The goal is to find the biaxial strain in the (10-10) plane that gives SiC (wurtzite) a density of 3.369 g/cm³, within 0.006 g/cm³. Calculations with PBE+D3(BJ) in Quantum ESPRESSO are used for this. Runs are possible only at the following settings: -2.25, -1.5, -0.75 and 0 %.

The first run, at 0 %, gives 3.241 g/cm³. So far the result is too low. Since stretching a crystal usually lowers its density, the next setting should be -1.5 %. The run with -1.5 % gives 3.324 g/cm³. A straight line through the last two runs reaches the target at about -2.31 %. The nearest available setting is -2.25 %. It gives 3.366 g/cm³. The target of 3.369 g/cm³ is met within the tolerance. The search took three runs.